### Setting the band gap of Ta2Zn4O9 (P-3c1) by adjusting the biaxial strain in the (0001) plane

Problem: at which biaxial strain in the (0001) plane does the band gap of Ta2Zn4O9 (P-3c1) reach 3.509 eV, within 0.010 eV? I answer this with r2SCAN calculations in VASP. The settings available to me are -1.5, -1, -0.5 and 0 %, and nothing in between.

I start at -0.5 %, which gives 3.582 eV. Since the result is too high and a single run shows no direction, I add a run at 0 %. It yields 3.515 eV. With this I have met the target of 3.509 eV after two runs.